**A target Debye temperature among crystals of space group P4/mmm that contain selenium**

Our search covers 11 crystals of space group P4/mmm that contain selenium. The target is a Debye temperature of 283.4 K with a tolerance of 8.0 K. Each step is one calculation with PBEsol in VASP.

Before we begin, it helps to see what is known. Earlier calculations give the following mean nearest-neighbour distances for the candidates.

```json
[
  {"candidate": "K4SeS", "mean nearest-neighbour distance (Å)": 3.2199},
  {"candidate": "BaZrSeO2", "mean nearest-neighbour distance (Å)": 2.4178},
  {"candidate": "Ca2TeSe", "mean nearest-neighbour distance (Å)": 3.0521},
  {"candidate": "HgPbSe2", "mean nearest-neighbour distance (Å)": 2.9372},
  {"candidate": "K4TeSe", "mean nearest-neighbour distance (Å)": 3.3684},
  {"candidate": "CaMgSe2", "mean nearest-neighbour distance (Å)": 2.8433},
  {"candidate": "Pb4Te3Se", "mean nearest-neighbour distance (Å)": 3.1412},
  {"candidate": "Na4SeS", "mean nearest-neighbour distance (Å)": 2.8523},
  {"candidate": "Ge2SeS", "mean nearest-neighbour distance (Å)": 2.7286},
  {"candidate": "Sr2SeO", "mean nearest-neighbour distance (Å)": 2.8957},
  {"candidate": "La2SeS", "mean nearest-neighbour distance (Å)": 2.9577}
]
```

Earlier results for crystals of space group P4/mmm that contain selenium show that those with a larger mean nearest-neighbour distance mostly have a lower Debye temperature. We use this to guide the choice.

The first candidate is BaZrSeO2, which gives 401.4 K. Too high. To bring the value down, we move to a larger mean nearest-neighbour distance. The next candidate is CaMgSe2 with 2.8433 Å, and it gives 353.2 K. The value is above the target. We therefore choose Ca2TeSe, which has a larger mean nearest-neighbour distance of 3.0521 Å, and obtain 284.5 K. The result lies within the tolerance, so we have found the crystal we wanted after three runs.